Which of 11 crystals of space group P-3m1 has a Fermi velocity of 3.531 ×10⁵ m/s, within 0.200 ×10⁵ m/s? To find out, we calculate the Fermi velocity of one candidate after another with PBEsol in CP2K 2026.2. The geometries were taken from an earlier relaxation with PBE. To guide the choice, the table below gives the known mean atomic mass of every candidate.

| candidate | mean atomic mass (u) |
|---|---|
| CoPd | 83 |
| TiWSe2 | 97 |
| CuAuSb2 | 126 |
| TiMoSe2 | 75 |
| CuAuSn2 | 124 |
| RuRe | 144 |
| ZnPtSn2 | 124 |
| TiMoN2 | 43 |
| Fe2Ni | 57 |
| WMoC2 | 76 |
| HfMoN2 | 76 |

Among crystals of space group P-3m1, a higher mean atomic mass has mostly gone together with a higher Fermi velocity in earlier results. The search uses this as a guide.

A first calculation, for CuAuSb2, yields 8.144 ×10⁵ m/s.

To bring the value down, we go to a lower mean atomic mass. The candidate TiMoSe2, at 75 u, gives 3.582 ×10⁵ m/s.

The search is complete after two runs, with this crystal as the result.